Which of 10 crystals that contain antimony has a volume per atom of 21.42 Å³, within 0.20 Å³? Calculations in GPAW with r2SCAN answer this, one candidate after another.

For every candidate, the mean atomic mass is known beforehand. The following table gives it.

```
candidate          mean atomic mass (u)
Ba2AgSb (Heusler)                   126
Y2SbTe2S (P-3m1)                     98
Sn2Sb2Se5 (Cm)                       97
Al2SbAs (R3m)                        63
AlGa2SbAs2 (Imm2)                    73
BiSb (CsCl type)                    165
Ce2GaSb4As (I4mm)                   114
Al2SbAs (P3m1)                       63
ScGeSbTe4 (Cmme)                    107
LiSbS2 (C2/c)                        48
```

We use a rule from earlier results for crystals that contain antimony. In these crystals, the volume per atom mostly rises with the mean atomic mass. So a higher mean atomic mass points to a larger volume per atom.

1. We start with Ce2GaSb4As. The calculation gives 24.73 Å³.
2. The value lies above the target. So the next candidate should have a lower mean atomic mass. We take Sn2Sb2Se5, whose mean atomic mass is 97 u. The result is 28.74 Å³.
3. Against the rule of thumb, Sn2Sb2Se5 moved the value away from the target. The mean atomic mass is therefore not the only thing that matters. The search proceeds. Since the result is too high, the next candidate has a lower mean atomic mass. It is LiSbS2, whose mean atomic mass is 48 u. The calculation gives 21.42 Å³.

This is within the tolerance of the target. This crystal is the one we were looking for.